For ZnSnO2 (P4mm), the aim is a lattice parameter c of 12.04 Å, within 0.04 Å. The pressure is varied, and each setting is calculated with PBE+D3(BJ) in the unnamed plane-wave code. Calculations are available only at 0, 1, 2 and 4 GPa.

Starting at 0 GPa, the calculation returns 12.34 Å. Because pressure usually shortens the lattice parameters, the search can respond to a value that is too high in a definite way. It continues with 1 GPa. That run gives 12.03 Å. This result is within the tolerance. No further run is needed.